Which of 11 crystals that contain antimony reaches a minimum direct gap of 0.380 eV? A deviation of up to 0.020 eV is accepted. The candidates are calculated one after the other, using optB86b-vdW in VASP 6.6.1. Structures were not relaxed in this step. They had been relaxed beforehand with rVV10.

The table lists the known mean atomic mass of each candidate.

```
candidate          mean atomic mass (u)
In3GeSbS7 (P3m1)                     64
GeBiSbS4 (R3m)                       76
InGeSb3S7 (P3m1)                     65
GeBiSb3S7 (P3m1)                     73
GeBiSb3Te7 (P3m1)                   128
ScGe2SbTe5 (P3m1)                   106
ScGeSbS4 (R3m)                       53
InGe2SbTe5 (P3m1)                   113
Ge2Sb2Te5 (P-3m1)                   114
ScGeSb3S7 (P3m1)                     59
SbTeS2 (P1)                          78
```

The choice of candidates relies on earlier results for crystals that contain antimony. There, the minimum direct gap mostly falls as the mean atomic mass rises. Those with a higher mean atomic mass mostly have a smaller minimum direct gap.

Run 1: InGe2SbTe5. Result: 0.591 eV.

The last result is too high. A crystal with a higher mean atomic mass is next. This is GeBiSb3Te7, with a mean atomic mass of 128 u. It gives 0.213 eV.

The last two results define a straight line. It reaches the target near a mean atomic mass of 121 u. Ge2Sb2Te5 is the nearest candidate left, at 114 u. It gives 0.368 eV.

Ge2Sb2Te5 gives 0.368 eV. This is close enough to 0.380 eV. In total, three runs were made.